**Screening indium-doped crystals that contain nitrogen for a chosen change in volume per atom**

The question is which of 15 indium-doped crystals that contain nitrogen has a change in volume per atom of 3.1 %. A tolerance of 0.2 % is allowed. Each candidate is calculated one at a time with MACE-MPA-0 in MACE.

Each candidate's distance to the site's neighbours was calculated before. The values are listed here.

| candidate | crystal structure | defect | mean distance to neighbours (Å) |
|---|---|---|---|
| TiMoN2 | P3m1 | In-doped, cell of 32 atoms | 2.33 |
| SiGe2Sn3N8 | Pm | In-doped, cell of 28 atoms | 2.10 |
| Ca2NiN2 | I4/mmm | In-doped, cell of 30 atoms | 2.01 |
| MgSiN2 | P3m1 | In-doped, cell of 36 atoms | 2.10 |
| Th2SbN2 | I4/mmm | In-doped, −2% biaxial strain in the (001) plane, cell of 25 atoms | 3.83 |
| BN | zinc blende | In-doped, cell of 54 atoms | 1.90 |
| MgZrN2 | R-3m | In-doped, cell of 28 atoms | 2.32 |
| ScTi3N4 | Pm-3m | In-doped, cell of 32 atoms | 2.25 |
| Si2GeN4 | P1 | In-doped, cell of 28 atoms | 2.06 |
| AlN | rock salt | In-doped, cell of 54 atoms | 2.15 |
| MgCN2 | P6_3/mmc | In-doped, cell of 72 atoms | 2.28 |
| TiNF | I4_1md | In-doped, cell of 30 atoms | 2.17 |
| WMoN2 | P3m1 | In-doped, cell of 36 atoms | 2.33 |
| HfGeSn2N4 | Cm | In-doped, cell of 32 atoms | 2.16 |
| Al3GaPN3 | P3m1 | In-doped, cell of 32 atoms | 2.16 |

The choice rests on earlier results for indium-doped crystals that contain nitrogen. There, a larger distance to the site's neighbours mostly comes with a smaller change in volume per atom.

The first candidate is In-doped TiMoN2. Its change in volume per atom comes out as 2.0 %.

The result lies below the target. So we move to a smaller distance to the site's neighbours. In-doped BN, with 1.90 Å, gives 4.5 %.

The linear estimate from the last two results is a distance to the site's neighbours of about 2.14 Å. The closest remaining candidate is In-doped AlN, with 2.15 Å. Its result is 3.0 %.

This crystal fits. The search is complete after three runs.